At which biaxial strain in the (001) plane does the volume per atom of Al2CuB6 (C2/m) come to 8.25 Å³, within 0.01 Å³? We run PET-OMat-S calculations in UPET 0.3.1 to find out. At present the workflow accepts just the settings -3.6, -2.4, -1.2 and 0 %.

The first result is 8.49 Å³, at 0 %. The current value is too high, and stretching a crystal usually gives it more volume. The next run therefore uses -1.2 % and returns 8.41 Å³. By a linear estimate, the target lies at about -3.6 %. The run at -3.6 %, the nearest available setting, gives 8.25 Å³. This falls within the tolerance, which completes the search in three runs.

The following table collects every run from the steps above in the order we carried them out.

```
strain (%)	volume per atom (Å³)
0	8.49
-1.2	8.41
-3.6	8.25
```